**Matching a desired elastic constant C11 across crystals of space group I-4**

The question here is which of 10 crystals of space group I-4 has an elastic constant C11 of 50 GPa, within 2 GPa, with the elastic constant C11 calculated for one candidate at a time at the PBEsol level in SIESTA. The formation energy of each candidate is known from earlier calculations and is listed in the following table.

| candidate | formation energy (eV/atom) |
|---|---|
| HfTiS4 | -1.2262 |
| NiCu2PbS4 | -0.2722 |
| BiPS4 | -0.3592 |
| VBS4 | -0.4973 |
| AlPSe4 | -0.3552 |
| AlPS4 | -0.6374 |
| TiSnS4 | -0.7379 |
| AlGaAg2Te4 | -0.1984 |
| ZnCdCl4 | -1.1174 |
| AlCdCuHgSe4 | -0.4955 |

The choice of candidates was guided by earlier results for crystals of space group I-4, in which a higher formation energy is mostly accompanied by a higher elastic constant C11. AlCdCuHgSe4 is taken as the first candidate and yields 79 GPa. As the result exceeds the target, the search turns to a crystal with a lower formation energy, namely TiSnS4 (-0.7379 eV/atom), and obtains 25 GPa. A straight line through the last two results puts the target at a formation energy of about -0.6257 eV/atom. Of the remaining candidates, AlPS4 comes nearest with -0.6374 eV/atom, and it gives 49 GPa. The crystal thus satisfies the requirement, and the search concluded after three runs.